Adjusting the thickness of a film with (11-20) faces until Zn3CdSe2S2 (P3m1) has the required minimum direct gap

Which thickness of a film with (11-20) faces puts the minimum direct gap of Zn3CdSe2S2 (P3m1) at 1.91 eV, within 0.04 eV? Calculations with PBE in VASP settle it. Runs are only available at 4, 6, 8 and 10 Å.

First run at 4 Å, result 2.50 eV. The value from the first run, at the edge of the available settings, is too high. That leaves one direction only, and 8 Å gives 1.92 eV. This is within the tolerance, and the search is done.